**Locating the strain along [010] under uniaxial stress that gives SrV2P4O14 (P-1) a chosen transverse strain**

This brief seeks the strain along [010] under uniaxial stress that brings the transverse strain of SrV2P4O14 (P-1) to 0.875 % within 0.080 %, using PBEsol in VASP 6.6.1. Calculations are restricted to -1.5, -0.75, +0.75 and +1.5 %, with no values in between.

First run: -0.326 % at +0.75 %.

-1.5 % is chosen next because the value is too low and a crystal that is stretched in one direction usually shrinks across it. It gives 0.895 %. This is within the tolerance, so the search ends.